**Screening of crystals that contain mercury for a specified band gap**

We require a crystal, from 9 crystals that contain mercury, whose band gap is 0.40 eV (tolerance 0.09 eV). Each candidate is calculated in turn with SIESTA 5.4.2 at the LDA level. Structural relaxation was carried out separately, with r2SCAN+D3(BJ), prior to these calculations. The mean atomic mass of each candidate is already known and is listed below.

```
candidate	structure	mean atomic mass (u)
Hg4Se3S	Cm	133.92
Hg4Se3S	Cc	133.92
Hg4Se3S	P-1	133.92
Hg3SO6	P3_121	72.98
Hg3Bi2S2Cl8	C2/m	91.16
Hg2MoO4	P2_1/c	80.16
Hg4Se3S	Pm	133.92
HgH3CSO3	C2/c	32.85
HgPbTe2	R3m	165.75
```

In crystals that contain mercury, earlier calculations show the band gap tending to be smaller when the mean atomic mass is higher. Candidates are chosen with this in mind.

The first calculation, for Hg4Se3S (Pm), yields 0.98 eV.

Being too high, this points towards a higher mean atomic mass. The candidate HgPbTe2, with a mean atomic mass of 165.75 u, gives 0.41 eV.

That matches the target of 0.40 eV, so this is the crystal being looked for.